This section finds the biaxial strain in the (001) plane that gives GaHO2 (Pmn2_1) a mean nearest-neighbour distance of 1.393 Å. The tolerance is 0.001 Å. r2SCAN calculations in VASP are used. The choice of setting is limited to -1, 0, +1 and +2 %.

The first run, at +1 %, gives 1.387 Å. The value so far is too low. Since stretching a crystal usually moves its atoms apart, the next setting is +2 %. It gives 1.393 Å. This value is within the tolerance of the target. The search took two runs in total.